### Adjusting the biaxial strain in the (100) plane to bring Hg2GeSe4 (I-4) to a target volume per atom

Search for the biaxial strain in the (100) plane that brings the volume per atom of Hg2GeSe4 (I-4) to 26.62 Å³, within 0.01 Å³, using CHGNet 0.3.0+D3(BJ) calculations in the chgnet package. We are restricted to 0, +0.5, +1 and +1.5 %. Any other setting cannot be run.

Began at 0 % and got 26.42 Å³. The result is too low, and stretching a crystal usually gives it more volume. Moved to +1 % accordingly, which gives 26.56 Å³. Drawing a straight line through the last two points puts the target near +1.43 %. The closest setting on offer is +1.5 %. Result: 26.62 Å³. Inside the tolerance, so search finished. Total: three runs.

The runs, tabulated in the order they were performed:

```
strain (%)  volume per atom (Å³)
0                          26.42
1                          26.56
1.5                        26.62
```